# Finding the pressure that gives Al2SbP (R3m) the wanted mean nearest-neighbour distance

My target is a mean nearest-neighbour distance of 2.37 Å for Al2SbP (R3m), with a tolerance of 0.01 Å. I vary the pressure and calculate each setting with SevenNet-l3i5+D3(BJ) in SevenNet. My runs are restricted to 0, 2, 4 and 8 GPa.

At 2 GPa I get 2.42 Å. The value so far was too high. Since pressure usually brings the atoms closer together, I moved to 4 GPa, on the side this points to, and obtained 2.40 Å. Fitting a line to the last two runs puts the target at about 7.0 GPa, so I went to 8 GPa as the nearest setting. It gives 2.37 Å. With that, the target of 2.37 Å is met within the tolerance, after three runs in total.